Among 10 crystals of four elements, we look for a density of 4.80 g/cm³, within 0.20 g/cm³, and run MACE-MPA-0 in MACE 0.3.16 on one candidate at a time.

Each candidate comes with a known mean atomic mass, listed below.

| candidate | structure | mean atomic mass (u) |
|---|---|---|
| Hg4TeSe2S | P3m1 | 140.00 |
| Zr6TiGeO16 | C2 | 38.49 |
| Hf2NbVN4 | Pmm2 | 69.61 |
| ZrSi2GeO8 | P2/m | 29.00 |
| Al3In3P2N4 | P3m1 | 45.28 |
| Al4Ni3Cu3Ag2 | P3m1 | 57.53 |
| TiRuSb2O6 | C2/m | 48.85 |
| YTaSi2O8 | I-4m2 | 37.83 |
| Fe2Ni5Pd4Pt | Pm | 85.49 |
| Ni3PtSi2Ge2 | Amm2 | 71.57 |

Earlier work on crystals of four elements shows the density mostly rising together with the mean atomic mass, so candidates with a higher mean atomic mass are expected to have a higher density. The first candidate is Ni3PtSi2Ge2, and its density comes out as 8.97 g/cm³. The result exceeds the target. We therefore pick ZrSi2GeO8, whose mean atomic mass is lower at 29.00 u, and obtain 4.99 g/cm³. With this result the search finds its crystal and stops after two runs.